Calculations with TPSS, run in VASP 6.6.1, are made one candidate at a time to find which of 10 crystals of two elements reaches a band gap of 1.35 eV, within 0.20 eV. The structures used here come from an earlier relaxation with PBE. For every candidate, the mean atomic mass is known in advance and given below.

```
candidate  structure  mean atomic mass (u)
Nb3Ir          Pm-3n                   118
ZnCu3          P-6m2                    64
TaSe4         P4/mcc                    99
Si3N4           P31c                    20
Li3As          Fm-3m                    24
Au5Sn            R32                   184
Si3N4          I-43d                    20
TaC        rock salt                    96
SiO2          P3_221                    20
ZnS         wurtzite                    49
```

Within crystals of two elements, those with a higher mean atomic mass have mostly shown a smaller band gap in earlier results, and this guides the search. For Au5Sn, the first candidate, the calculated band gap is 0.00 eV. Too low. A lower mean atomic mass should help, so Nb3Ir (118 u) comes next and yields 0.00 eV. To bring the value up, the search moves to a lower mean atomic mass. With 96 u, TaC is chosen, and it gives 0.00 eV. The result lies below the target. The next candidate therefore has a lower mean atomic mass: ZnCu3, at 64 u, which gives 0.00 eV. The value falls short of the target, so the next choice is Li3As, whose mean atomic mass is lower at 24 u. Its result is 1.29 eV. The result is close enough to 1.35 eV, so this crystal is the one the search was looking for.